### Determination of the pressure at which LaAlO3 (R-3c) reaches a target elastic constant C33

Objective: find the pressure at which the elastic constant C33 of LaAlO3 (R-3c) reaches 472.0 GPa within 3.0 GPa. Each run is a PBEsol calculation in VASP. Runs are available only at the following settings: 3, 6, 9 and 12 GPa.

The first run is made at 12 GPa and gives 491.5 GPa.

First run: boundary setting, value too high. Consequently only one direction is open. The next run, with 6 GPa, returns 450.5 GPa.

From a linear estimate the target lies at about 9.1 GPa. At 9 GPa, the nearest available setting, the value is 471.2 GPa.

This meets the target within the tolerance, which concludes the search.